Searching among crystals that contain yttrium for a given band gap

The target is a band gap of 0.53 eV, within 0.08 eV, among 11 crystals that contain yttrium. Each candidate is calculated separately with PBE in VASP.

Earlier calculations supply the following values of mean nearest-neighbour distance:

```
candidate,structure,mean nearest-neighbour distance (Å)
Y2MnAlO6,R-3,1.9840
YSc2AlO6,R3,2.0160
YScAl2N4,R-3m,2.1724
YMn2Sb2,P-3m1,2.7929
Y3Al2BN6,P3m1,1.9280
Y2Sc2Al3N7,R-3m,2.2033
YScSb4,Amm2,3.1255
Y3Ga2N5,R-3m,2.3231
YAlGa4N6,Cm,1.9569
Y5Al2N7,R-3m,2.3378
Y4P2O3,P-6m2,2.4284
```

For crystals that contain yttrium, earlier results link a larger mean nearest-neighbour distance to lower values of band gap in most cases, which guides the choice of candidate.

For Y5Al2N7, the first candidate, the band gap is 0.21 eV.

Too low. Moving to a smaller mean nearest-neighbour distance, the next candidate is Y2Sc2Al3N7 (2.2033 Å), which yields 0.36 eV.

By a straight line through the last two points, the target lies at a mean nearest-neighbour distance near 2.0509 Å. The closest candidate left, YSc2AlO6 at 2.0160 Å, yields 4.36 eV.

The last two results, joined by a straight line, suggest a mean nearest-neighbour distance of about 2.1953 Å. Among the rest, YScAl2N4 (2.1724 Å) is nearest. It gives 0.60 eV.

The search therefore ends here with the crystal sought.